### Exercise: the biaxial strain in the (001) plane that gives ZrO2 (P2_1/c) a chosen band gap

At what biaxial strain in the (001) plane is the band gap of ZrO2 (P2_1/c) equal to 3.773 eV, within 0.010 eV? We answer with PBE runs in VASP 6.6.1. Only the settings -1.5, -0.75, 0, +0.75 and +1.5 % can be used for runs.

We begin at 0 % and obtain 3.630 eV. The value is below the target, but one point gives no direction. A second run at +0.75 % gives 3.583 eV. A linear estimate gives about -2.28 %. The nearest setting that can be run is -1.5 %. It gives 3.768 eV. This lies within the tolerance, so the search ends after three runs.